## How the biaxial strain in the (0001) plane changes the minimum direct gap of HfSi2GeO8 (P3)

In this example we search for a value of the biaxial strain in the (0001) plane. At that value, the minimum direct gap of HfSi2GeO8 (P3) should be 5.294 eV, give or take 0.004 eV. We use r2SCAN in VASP for every run. Keep in mind that only a few settings are available. They are -1.6, -0.8, 0, +0.8 and +1.6 %.

Let us start with -0.8 %. The result is 5.282 eV. The value falls short of the target. To learn which way to go, we need another point. At +0.8 % we obtain 5.240 eV. Let us use a straight line through the last two results. It suggests about -1.26 %. The closest setting we can run is -1.6 %. The result there is 5.296 eV. This result is within the tolerance. No more runs are needed.